Target: a volume per atom of 23.46 Å³ for Ga2InP3 (Cmc2_1), within 0.02 Å³. Calculations with GFN1-xTB in tblite search over strain along [100] under uniaxial stress. Only the settings -1, 0, +1 and +2 % are available for runs.

A first calculation at 0 % yields 23.40 Å³. It is known that stretching a crystal usually gives it more volume. With the current value too low, the next setting is +1 %, giving 23.51 Å³. The target of 23.46 Å³ lies between the results for 0 % and +1 %, the two neighbouring settings, and is matched by neither within tolerance, so no setting is found. +1 % is closest, with 23.51 Å³. A linear estimate between them gives about +0.5 %.